Adjustment of strain along [0001] under uniaxial stress for a prescribed uniaxial stress of La2O3 (P-3m1)

Calculations with PBE+D3(BJ) in SIESTA were used to determine the strain along [0001] under uniaxial stress at which the uniaxial stress of La2O3 (P-3m1) reaches -1.9 GPa, within 0.2 GPa. No settings other than -2, -1, +1 and +2 % were considered in the calculations.

The search is started at -1 %, where -0.9 GPa is obtained. The next run used -2 %, which gave -1.9 GPa. This setting was chosen on the side indicated by physics, since more stretching needs more tensile stress and the preceding value was too high. This value lies within the tolerance, so the search was concluded after two runs.